How the biaxial strain in the (001) plane must be set to reach the wanted density in Fe (I4/mmm)

Task: determine the biaxial strain in the (001) plane for which the density of Fe (I4/mmm) equals 8.730 g/cm³ to within 0.020 g/cm³, using PBE calculations in VASP. The available settings are -3, -2, -1 and 0 %. Runs cannot be performed anywhere else.

The first run, at 0 %, gives 8.612 g/cm³. The current result is too low. Given that stretching a crystal usually lowers its density, −2 % is the sensible next choice, and it yields 8.825 g/cm³. A linear estimate from the last two runs puts the target near −1.1 %. We take the closest setting, −1 %, and obtain 8.720 g/cm³. This is within the tolerance of the target, so the search ends here.